A crystal with a chosen band gap among crystals of space group P3m1

This search covers 12 crystals of space group P3m1. The target band gap is 3.348 eV, within 0.100 eV. Candidates are calculated one after the other with G0W0@PBE in VASP. Before these calculations, the structures had been relaxed with PBEsol. The mean atomic mass is already known for each candidate:

```
candidate  mean atomic mass (u)
LaAlAsP                      68
LaYTe3                      122
Cu2BrCl                      61
Al4As3P                      45
LaYSe3                       93
ScInO3                       42
LaYS3                        65
Al2GaN3                      28
Mg2ZnCdO4                    36
ScAl5N6                      22
Al5GaN6                      24
CsTlSnF6                     63
```

The choice uses a trend seen before in crystals of space group P3m1. Crystals of this kind with a higher mean atomic mass mostly have a smaller band gap.

The first candidate, Al2GaN3, gives 4.227 eV. The last result is too high, so the search moves to a higher mean atomic mass. ScInO3 (42 u) gives 3.371 eV. It meets the target of 3.348 eV within the tolerance. The search stops after two runs.